Calculations with Tersoff in LAMMPS were used to find the biaxial strain in the (0001) plane that brought the volume per atom of Si4Ge (R3m) to 20.73 Å³, within 0.05 Å³. Runs were possible only at -1.5, -0.75, 0, +0.75 and +1.5 %.

The series began at 0 %, with a result of 20.52 Å³. Since the value was too low and stretching a crystal usually gives it more volume, the setting was moved to +1.5 %. That run gave 20.98 Å³.

A straight line through the last two runs reached the target at about +0.68 %. The nearest available setting was +0.75 %, which gave 20.75 Å³. The search ended here, since the result was inside the tolerance. Total: three runs.